**Which of the crystals that contain indium has the wanted elastic constant C11**

This entry searches 10 crystals that contain indium for one whose elastic constant C11 is 260 GPa to within 7 GPa. Candidates are calculated one after another with MACE-MPA-0, using MACE. Earlier calculations give the formation energy of each candidate, as listed in the table below.

```
candidate,formation energy (eV/atom)
In5B2Sb7 (R3m),0.2226
AlGaIn2As4 (P-42m),-0.3112
InAs (wurtzite),-0.2558
InB5Sb4P2 (P3m1),0.2695
GaInBi2O6 (P-6m2),-1.5749
ScAl2InN4 (I-4),-1.0824
ScAlIn2N4 (R3m),-0.5877
InPt3 (Cu3Au type),-0.3811
Zn2Ga3InO8 (R-3m),-1.8473
In2CuSbSe2 (I-4m2),-0.3145
```

Earlier results for crystals that contain indium show that those with a higher formation energy mostly have a lower elastic constant C11, and this guides the choice of candidates. Starting with In2CuSbSe2, the calculation gives 76 GPa. To bring the result up, a crystal with a lower formation energy is needed, and GaInBi2O6, with a formation energy of −1.5749 eV/atom, gives 175 GPa. Since the result lies below the target, the next candidate should have a lower formation energy. The crystal Zn2Ga3InO8, with −1.8473 eV/atom, gives 262 GPa. With this the result falls inside the tolerance, which identifies the crystal that was looked for.